At which thickness of a film with (110) faces does the mean nearest-neighbour distance of RbBr (rock salt) come to 3.36 Å, within 0.01 Å? Calculations with PBEsol in VASP answer this. Runs are available only at the following settings: 4.8, 9.7, 14.5 and 19.4 Å.

Starting at 9.7 Å, the calculation gives 3.33 Å. The result is below the target. A second run at 19.4 Å is needed to see which way to go, and it gives 3.38 Å. Between 9.7 Å and 19.4 Å the result crosses the target. The run at 14.5 Å gives 3.36 Å. This satisfies the tolerance, so no further runs are needed. Total: three runs.